For GaSb (I-4m2), we look for the pressure that brings the Fermi velocity to 11.969 ×10⁵ m/s, to within 0.010 ×10⁵ m/s, using WC calculations in ABINIT 10.8.3. The geometries come from an earlier relaxation with r2SCAN. The available settings are limited to 0, 0.5, 1 and 1.5 GPa.

At 1 GPa, the first result is 12.043 ×10⁵ m/s. The value is too high so far. One run is not enough to tell which direction helps, so we try 1.5 GPa next, which gives 12.120 ×10⁵ m/s.

Drawing a straight line through the last two results puts the target near 0.52 GPa. We run the nearest available setting, 0.5 GPa, and get 11.967 ×10⁵ m/s. The run at 0.5 GPa gives 11.967 ×10⁵ m/s and meets the target. The search took three runs in total.